## Finding the biaxial strain in the (010) plane that gives TiNbV2Si4 (Pmmm) its wanted density of states near the Fermi level

The task: find the biaxial strain in the (010) plane that gives TiNbV2Si4 (Pmmm) a density of states near the Fermi level of 0.596 states/eV per atom, within 0.007 states/eV per atom. We use PBE in CP2K 2026.2. A relaxation with PBEsol precedes these calculations and supplies the structures. Only the settings -2, -1, 0, +1 and +2 % are available for a run, and the search stays within them.

A first run at 0 % returns 0.663 states/eV per atom. Too high, and with only one run we cannot yet choose a direction. At +1 %, the second run yields 0.697 states/eV per atom. Drawing a straight line through the last two results, we expect the target at about -2.0 %. The closest setting we can use is -2 %, which yields 0.595 states/eV per atom. With this value inside the tolerance, no further run is needed.